Target: an elastic constant C11 of 86.10 GPa, within 9.00 GPa, among 15 crystals that contain lutetium. Calculations run one candidate at a time, with MACE-MPA-0 in MACE.

Each candidate and its mean nearest-neighbour distance, computed earlier:

```
candidate           mean nearest-neighbour distance (Å)
LuGa3O6 (R3)                                      1.974
LuSc2AlO6 (P-6m2)                                 2.020
La2LuAlO6 (R3)                                    2.073
LuTl3 (Cu3Au type)                                3.343
Lu2HgS4 (spinel)                                  2.638
Lu2ZnS4 (spinel)                                  2.478
LuZrHf2 (P-6m2)                                   3.178
Lu2CdS4 (spinel)                                  2.614
Lu4Y2O9 (R3)                                      2.224
LuBiO3 (P3m1)                                     2.291
CeLuO3 (P3m1)                                     2.270
Lu3GaN4 (Pm-3m)                                   2.326
NaLuO2 (I4_1/amd)                                 2.244
LaLuScAlO6 (R3)                                   2.043
LuNiPtSi2 (I4mm)                                  2.459
```

Guide for the choice: in earlier results for crystals that contain lutetium, mean nearest-neighbour distance and elastic constant C11 mostly move in opposite directions, a larger mean nearest-neighbour distance with a lower elastic constant C11.

First candidate: LuBiO3, with an elastic constant C11 of 197.98 GPa. That is too high, so the next candidate should have a larger mean nearest-neighbour distance: Lu2HgS4, with 2.638 Å, which gives 78.44 GPa. The search ends here, with this crystal as the answer.